The target is an elastic constant C11 of 124.9 GPa within 10.0 GPa. Candidates are 11 crystals that contain yttrium, calculated successively with PET-OMAD-S in UPET.

Earlier calculations give the formation energy of each candidate:

| candidate | formation energy (eV/atom) |
|---|---|
| YScAl2P4 (R-3m) | −0.9313 |
| YScIn2N4 (R-3m) | −0.8920 |
| YAl2Ga3N6 (P3m1) | −0.9542 |
| RbYS2 (R-3m) | −1.9200 |
| YS (rock salt) | −2.1584 |
| Y4Pd4SiBi (P4/m) | −0.8709 |
| Y2Sc2InN5 (R3m) | −1.5191 |
| NaYBi6 (P4/mmm) | −0.3164 |
| YZn (CsCl type) | −0.3656 |
| YSc2BN4 (I4/mmm) | −1.1038 |
| Y6GaPbB2 (P4/mmm) | −0.3597 |

Among crystals that contain yttrium, a higher formation energy has mostly gone with a lower elastic constant C11 in earlier results, and this guides the search.

The calculation begins with YAl2Ga3N6 and yields 284.3 GPa.

The value is too high. NaYBi6, with a higher formation energy (−0.3164 eV/atom), gives 61.0 GPa.

A straight line through the last two results puts the target at a formation energy of about −0.4989 eV/atom. Of the remaining candidates, YZn (−0.3656 eV/atom) comes nearest and gives 83.1 GPa.

The result falls short of the target. Next is Y4Pd4SiBi, with a lower formation energy of −0.8709 eV/atom, which yields 126.4 GPa.

This crystal meets the target of 124.9 GPa, ending the search after four runs.